Among 9 crystals that contain indium, a crystal is sought whose band gap lies within 0.10 eV of 2.78 eV. The band gap is obtained candidate by candidate from rSCAN calculations in VASP. Structural relaxation had been carried out in advance with LDA, and the resulting geometries were used as given. The search can draw on the mean atomic mass, which is known for each candidate and listed below.

| candidate | structure | mean atomic mass (u) |
|---|---|---|
| Al3GaIn2N6 | P3m1 | 38.70 |
| InNiPt2 | C2/m | 140.92 |
| InHO2 | Pmn2_1 | 36.96 |
| Sc4InN5 | R-3m | 36.47 |
| GaInAs2 | R3m | 83.60 |
| GaInBi2 | R3m | 150.63 |
| InCuSe | Cmme | 85.78 |
| InHO2 | Pa-3 | 36.96 |
| InBiO4 | Cmcm | 64.63 |

For crystals that contain indium, a higher mean atomic mass has mostly been accompanied by a smaller band gap in earlier results. This relation is used to direct the search.

The search started from InNiPt2, for which the calculated band gap is 0.00 eV. Since the value falls short of the target, the next candidate was chosen with a lower mean atomic mass. This is InHO2 (Pmn2_1), at 36.96 u, and the result was 2.84 eV. This crystal meets the requirement, and the search is accordingly closed.